Search over 10 crystals that contain carbon for a formation energy of -0.34 eV/atom, within 0.03 eV/atom. One PET-OMAD-S calculation per candidate, run in UPET.

The table lists the mean nearest-neighbour distance of each candidate, taken from earlier calculations.

```
candidate     structure  mean nearest-neighbour distance (Å)
Ti4SiC             Imma                                 2.19
VSi3C4             P3m1                                 1.89
Zr3Hf3Al6C10       P3m1                                 2.13
NbW3CN3              Cm                                 1.98
Si3GeC2          Cmc2_1                                 1.97
Si5C2               R3m                                 2.01
NbWC               P3m1                                 2.14
W2C                Pnnm                                 2.10
TaMo4CN4          P-6m2                                 2.17
Si6Ge3PbC4          R3m                                 2.10
```

Earlier results for crystals that contain carbon show that those with a larger mean nearest-neighbour distance mostly have a lower formation energy. This guides the choice of the next candidate. Starting with Si6Ge3PbC4: 0.15 eV/atom. Too high. Ti4SiC, whose mean nearest-neighbour distance is 2.19 Å, is larger in mean nearest-neighbour distance and gives -0.31 eV/atom. This crystal is the one that was looked for, and the search ends.